We want to know at which share of S replaced by Se the mean nearest-neighbour distance of HfPtTe2S2 (single layer) comes to 2.585 Å, allowing a deviation of 0.003 Å. Calculations with PBE in GPAW give the answer. You may choose only among 0, 25, 50, 75 and 100 %, since no other settings can be run.

As a starting point, we take 0 %. The result is 2.548 Å. The first run was made at an extreme setting, and the result was below the target. This leaves settings on one side only. We therefore try 25 % next and obtain 2.556 Å. The last step went the right way but not far enough. The next run goes further, to 50 %, and gives 2.586 Å. This is within the tolerance, so the search ends after three runs.